Which of 10 crystals of space group I-4 that contain sulfur has a band gap of 3.769 eV, within 0.070 eV? We answer this by calculating candidates one by one with G0W0@PBE in VASP. All structures were first relaxed with PBEsol and then used as they were. Below we list the mean atomic mass of all candidates, which is already known.

```
candidate,mean atomic mass (u)
HfTiS4,59.10
NaSrLiGeS4,39.80
Ga2HgS4,66.90
InPS4,45.67
ZrTiS4,44.56
SiGeS4,38.16
SiPbS4,60.59
GeSnS4,53.26
BeSO4,17.51
TiSnS4,49.14
```

Earlier results help here. Among crystals of space group I-4 that contain sulfur, those whose mean atomic mass is higher mostly have a band gap that is smaller, and this guides the choice. For HfTiS4, the first candidate, the result is 3.014 eV. This is too low, so we turn to a crystal with a lower mean atomic mass: GeSnS4, with 53.26 u. It gives 3.210 eV. A linear estimate from the last two results suggests a mean atomic mass near 36.60 u. The closest remaining candidate is SiGeS4, at 38.16 u, which yields 3.802 eV. This crystal is the one we were looking for, found after three runs.